# Identifying a crystal among crystals of space group Cmmm that contain oxygen with a required band gap

The aim is to find, among 10 crystals of space group Cmmm that contain oxygen, a crystal whose band gap is 1.630 eV to within 0.060 eV. Candidates are calculated one after another using WC in GPAW.

Earlier calculations provide the mean nearest-neighbour distance for every candidate, as given in the following table.

```
candidate  mean nearest-neighbour distance (Å)
TiSiO4                                   1.831
LuTaO4                                   2.016
ScAsO4                                   1.881
ScTaO4                                   1.997
YTaO4                                    2.023
Ta2O5                                    1.937
HfSiO4                                   1.854
TaAlO4                                   1.947
HfSnO4                                   2.072
ScPO4                                    1.769
```

Earlier results for crystals of space group Cmmm that contain oxygen show that those with a larger mean nearest-neighbour distance mostly also have a larger band gap. This relation guides the choice of the next candidate. LuTaO4 is calculated first. Its band gap is 2.672 eV. The result is too high, so a crystal with a smaller mean nearest-neighbour distance is taken next: HfSiO4, with a mean nearest-neighbour distance of 1.854 Å. It gives 1.748 eV. A straight line through the last two results puts the target at a mean nearest-neighbour distance of about 1.833 Å. Of the remaining candidates, TiSiO4 comes closest (1.831 Å), and it gives 1.087 eV. The search ends without a match. Based on the results so far and the rule guiding the search, the wanted crystal should have a mean nearest-neighbour distance between 1.831 Å and 1.854 Å, yet none of the untried candidates falls in that range. The closest result was that of HfSiO4, at 1.748 eV.